Which of 12 films that contain tantalum has an ionisation energy of 6.140 eV, within 0.100 eV? To find out, the ionisation energy is calculated with PBE in GPAW 26.7.0 for one candidate at a time.

The following table gives the band gap for each candidate. All values come from earlier calculations.

```
candidate	crystal structure	film	band gap (eV)
TaPO(010)	P2_1/c	5.7 Å	0.2
TaNO(001)	C2/m	12.9 Å	1.7
Ta2O5(010)	Cmmm	6.6 Å	1.9
CaTa2O6(100)	P4_2/mnm	7.4 Å	3.2
TaNbO5(010)	P2_1/m	5.8 Å	2.3
Ba2TaBiO6(010)	C2/m	9.1 Å	1.0
Ta3N5(001)	Cmcm	10.3 Å	1.2
LiTaO3(11-20)	R3c	10.4 Å	3.3
TaNbSe3(010)	P2_1/m	5.2 Å	0.4
TaAlO4(110)	C2/m	7.2 Å	4.0
Na2TaNbO6(11-20)	R-3	11.1 Å	2.8
MgTaNbO6(100)	P4_2nm	9.5 Å	2.9
```

We know from earlier results that, within films that contain tantalum, a larger band gap usually comes with a higher ionisation energy, and we let this guide the choice.

Our first calculation is for CaTa2O6(100), and the result is 7.633 eV. This is too high, so the next candidate should have a smaller band gap. We take TaNO(001), with a band gap of 1.7 eV, and obtain 6.032 eV. From a straight line through the two latest results, the target should be near a band gap of 1.8 eV. The nearest candidate left is Ta2O5(010), at 1.9 eV, with a result of 5.612 eV. With Ta2O5(010) the value moves away from the target, which shows that the band gap is not the only factor. We carry on with the search. To raise the value, the next candidate is TaNbO5(010), with a larger band gap, namely 2.3 eV. Its result is 6.189 eV. With this value inside the tolerance, the search is complete after four runs, and this crystal is the one sought.